Searching crystals of two elements for a target bulk modulus

Which of 14 crystals of two elements reaches a bulk modulus of 158.4 GPa within 7.0 GPa? I address this with PET-OMat-S calculations in UPET 0.3.1, one candidate after another.

The volume per atom of each candidate is known from earlier calculations and is listed in the table below.

```
candidate   structure  volume per atom (Å³)
HfW              Cmmm                  18.4
Cu3W4            Fmm2                  14.5
CdPt7           Fm-3m                  16.0
HfB         rock salt                  14.1
YSn3       Cu3Au type                  26.4
ScZn2        I4_1/amd                  17.3
Ge3C            P-3m1                  18.0
Co2Cu3           Immm                  11.5
VRu         CsCl type                  13.6
PdO          P4_2/mmc                  12.9
CrFe3           P-6m2                  10.6
CdO          wurtzite                  17.1
Mg2Ni          I4/mcm                  17.1
W6C5             C2/m                  11.0
```

In earlier results for crystals of two elements, candidates with a larger volume per atom mostly showed a lower bulk modulus. I choose the next candidate accordingly.

A first calculation for Mg2Ni yields 60.8 GPa. Too low. A crystal with a smaller volume per atom comes next, namely PdO at 12.9 Å³, which gives 157.6 GPa. I therefore take this crystal as the one I was looking for, since its result meets the target within the tolerance. In total I made two runs.